# A search over biaxial strain in the (001) plane for a chosen strain normal to the plane of Hf3CoNiSi3 (Amm2)

For Hf3CoNiSi3 (Amm2), the question was at which biaxial strain in the (001) plane its strain normal to the plane would equal 1.33 %, to within 0.20 %. Runs with SevenNet-0 in SevenNet were made to answer it. Runs were possible at -1.6, -0.8, +0.8 and +1.6 % and at no intermediate or further settings.

Starting at +0.8 %, the first result was −1.12 %. At this stage the result was too low. It is known that a crystal that is stretched in a plane usually gets thinner across it, so the search moved to −1.6 %. There the value was 2.36 %.

A straight line through the last two runs reached the target at about −0.89 %. The nearest available setting was −0.8 %, which gave 1.20 %. This was within the tolerance, and the search ended there.